Searching crystals that contain zinc for a given band gap

The question addressed here is which of 11 crystals that contain zinc reaches a band gap of 2.8 eV, allowing a deviation of 0.1 eV. Candidates were calculated singly with PBEsol in GPAW. All calculations start from structures relaxed with LDA.

For every candidate, the mean atomic mass is known beforehand and given below.

| candidate | mean atomic mass (u) |
|---|---|
| Li6Zn2Pt6GeSn (Fmm2) | 95.9 |
| MgZnCu (Imma) | 51.1 |
| Mg2ZnO3 (P-3m1) | 27.0 |
| ZnCdSeS (P3m1) | 72.2 |
| Zn2SiGeN4 (P2_1) | 35.9 |
| MgZn3Sn2Se6 (P31m) | 77.6 |
| Zn4TeO7 (F-43m) | 41.8 |
| ZnCdF4 (Cmmm) | 42.3 |
| MgZn2CdO4 (P-4m2) | 41.4 |
| Zn4WO7 (F-43m) | 46.4 |
| ZnCd2Te2Se (Imm2) | 104.1 |

In earlier results for crystals that contain zinc, crystals with a higher mean atomic mass have mostly shown a smaller band gap. This observation is used to choose among the candidates.

For ZnCdSeS, the first candidate, the calculated band gap is 1.2 eV. The value lies below the target. Zn4TeO7, whose mean atomic mass is lower at 41.8 u, is therefore calculated next and gives 0.0 eV. Against the rule of thumb, Zn4TeO7 takes the result further from the target. This indicates that the mean atomic mass does not account for everything, and the search is continued. The next candidate is Mg2ZnO3, selected for its lower mean atomic mass of 27.0 u, since the previous value was too low. Its result is 3.2 eV. Linear estimate from the last two results: a mean atomic mass of about 28.9 u. The closest remaining candidate is Zn2SiGeN4, at 35.9 u. It gives 2.8 eV. This crystal meets the target within the tolerance and is the one sought.